The task is to find the strain along [1-100] under uniaxial stress at which WMoO4 (P-6m2) has a band gap of 0.38 eV, within 0.01 eV. I use LDA in FLEUR for the calculations. I took crystal structures that had already been relaxed with PBE+D3(BJ). For this exercise, runs are possible at -1, -0.5, 0, +0.5 and +1 % only.

I begin with 0 %, which yields 0.44 eV. The value is above the target. With a single run I cannot tell the direction, so I try +0.5 % next and get 0.41 eV. I fit a straight line to the last two runs and read off about +1.00 %. The run at +1 %, the nearest available setting, gives 0.38 eV. Close enough: the search finishes here, after three runs in total.